**Finding the biaxial strain in the (11-20) plane that gives CdSe (wurtzite) a set maximum zone-centre phonon frequency without LO shift**

We calculate the maximum zone-centre phonon frequency without LO shift of CdSe (wurtzite) with PBEsol in the unnamed code at several values of the biaxial strain in the (11-20) plane until it equals 186.8 cm⁻¹ within 0.6 cm⁻¹. The calculations can be run at -1.6, -0.8, 0, +0.8 and +1.6 % and at no other setting.

At 0 %: 183.9 cm⁻¹.

Too low, but which way to go is not yet known. At +0.8 %: 180.9 cm⁻¹.

A straight line through the last two runs reaches the target near −0.77 %. The nearest available setting, −0.8 %, gives 186.7 cm⁻¹.

This lies within the tolerance. Done after three runs.